Finding the pressure that gives FeCoPt (Imm2) a target maximum atomic spin moment

Goal: a maximum atomic spin moment of 2.491 μB for FeCoPt (Imm2), within 0.005 μB, by varying the pressure. All runs use LDA in FLEUR. Before these calculations, each structure was relaxed with PBEsol. Calculations can be run at 0, 2, 4 and 6 GPa and at no other settings.

A first run at 0 GPa yields 2.556 μB. Result of the first run, at the edge of the range: too high. The search therefore moves to the only side left and runs 4 GPa, obtaining 2.489 μB. This is within the tolerance, so the search ends. Interpolated setting for exactly 2.491 μB: about 3.88 GPa.